Using r2SCAN in VASP 6.6.1, we calculated the electron affinity for one candidate at a time in order to find which of 10 films with (110) faces reaches 3.9 eV within 0.1 eV. The structures were not relaxed in this step but had already been optimised with PBE.

Values of band gap for each candidate, taken from earlier calculations, are listed below.

| candidate | crystal structure | film | band gap (eV) |
|---|---|---|---|
| LiPN2(110) | I-42d | 9.7 Å | 3.3 |
| ScB2N3(110) | C2/m | 7.6 Å | 2.5 |
| Al3SbAs2(110) | – | 12 Å, Sb at the surface | 0.8 |
| ScAlN2(110) | P4/mmm | 6.5 Å | 1.7 |
| CdSe(110) | zinc blende | 11.0 Å | 1.6 |
| Rb2BrCl(110) | P4/mmm | 11.6 Å | 4.6 |
| CdSiAs2(110) | I-42d | 8.5 Å | 1.0 |
| LiInTe2(110) | I-42d | 9.2 Å | 2.0 |
| AlCuS2(110) | I-42d | 9.4 Å | 1.7 |
| Na2Te(110) | – | 8 Å, Na at the surface | 2.4 |

In previous work on films with (110) faces, crystals with a larger band gap were found for the most part to have a smaller electron affinity. This observation informed the order in which candidates were examined.

ScB2N3(110) was calculated first, with an electron affinity of 2.6 eV. To raise the value, a candidate with a smaller band gap was selected. CdSiAs2(110), with 1.0 eV, gave 4.3 eV. Linear estimation from the two most recent results points to a band gap of about 1.4 eV. Among the remaining crystals, CdSe(110), with 1.6 eV, is closest and gave 4.4 eV. The result for CdSe(110) moved away from the target, contrary to the rule of thumb, which indicates that the band gap is not the only factor. The search was nevertheless continued. Since the value was too high, LiInTe2(110) was calculated next, its band gap of 2.0 eV being larger. The result was 3.8 eV. This crystal thus satisfies the target of 3.9 eV and concludes the search.